## Lattice parameter a of BaTiO3 (R3m) as a function of share of Ba replaced by Pb

We look for the share of Ba replaced by Pb at which BaTiO3 (R3m) has a lattice parameter a of 5.713 Å. A deviation of up to 0.004 Å is accepted. Each run is a MACE-MPA-0 calculation with MACE. The list of possible settings is fixed: 0, 33.3, 66.7 and 100 %. Runs at other settings are not possible.

Run 1 is at 100 % and gives 5.655 Å.

Run one sat at the edge of the available settings. The value it gave was too low. So the search can only move one way from here. Next up is 33.3 %, which gives 5.713 Å.

This value is close enough to the target of 5.713 Å. The search took two runs.